Task: find the thickness of a film with (11-20) faces at which GaBP2 (P3m1) has an ionisation energy of 5.173 eV ± 0.030 eV, using PBE in the unnamed plane-wave code. No setting other than 3.5, 5.3, 7.1 and 8.8 Å can be run.

At 8.8 Å, the first result is 4.975 eV. An extreme setting was tried first. Its result falls short of the target, which leaves settings on one side only. Next: 5.3 Å, with 5.319 eV. Since the runs at 5.3 Å and 8.8 Å bracket the target, we try 7.1 Å in between and get 5.180 eV. That meets the target 5.173 eV within the tolerance. Search complete after three runs.